**Search over biaxial strain in the (0001) plane for a chosen mean nearest-neighbour distance of MgZn5O6 (P31m)**

For MgZn5O6 (P31m) I look for the biaxial strain in the (0001) plane that brings the mean nearest-neighbour distance to 1.994 Å, give or take 0.001 Å, using PBE in VASP. The settings available to me are -2.25, -1.5, -0.75 and 0 %, and no others.

Run 1, at 0 %, gives 1.996 Å.

Stretching a crystal usually moves its atoms apart. With the current value too high, that points me to -1.5 %, and the run there gives 1.985 Å.

The target is bracketed by -1.5 % and 0 %. Next run at -0.75 %: 1.990 Å.

Between -0.75 % and 0 % there is no further setting to try. Their results bracket 1.994 Å, but neither falls within the tolerance. I note 0 % as the closest, with 1.996 Å, and a linear estimate of about -0.25 % for where 1.994 Å would be reached.